The biaxial strain in the (010) plane at which AlGa2P3 (C222) reaches a chosen volume per atom

For AlGa2P3 (C222), the aim was to find the biaxial strain in the (010) plane at which the volume per atom reaches 20.763 Å³, to within 0.060 Å³. The calculations were made with PET-OMAD-S in UPET 0.3.1. As it stands, we can compute results at -3, -1.5, 0, +1.5 and +3 % and at no other settings.

A first run at 0 % gave a value of 20.231 Å³.

It is known that stretching a crystal usually gives it more volume. As the value was too low, the next run used +3 %, and the result was 20.803 Å³.

The target is therefore reached at +3 %, where the value is 20.803 Å³. This required two runs.

Between the runs, exactly 20.763 Å³ would lie at about +2.79 %, by interpolation.